For PtMo (WC type), the biaxial strain in the (0001) plane was varied to bring the volume per atom to 14.598 Å³, within 0.030 Å³. Each run was a PBEsol calculation in VASP. Calculations could be done only for the settings -3, -2, -1 and 0 %, and no values between or beyond these were available.

At 0 %, the first calculation gave 14.989 Å³. At this point the value was too high. From physics, stretching a crystal usually gives it more volume. Following this, -2 % was run next and gave 14.611 Å³. Since this lay within the tolerance, no further runs were needed, and two runs had been made in total.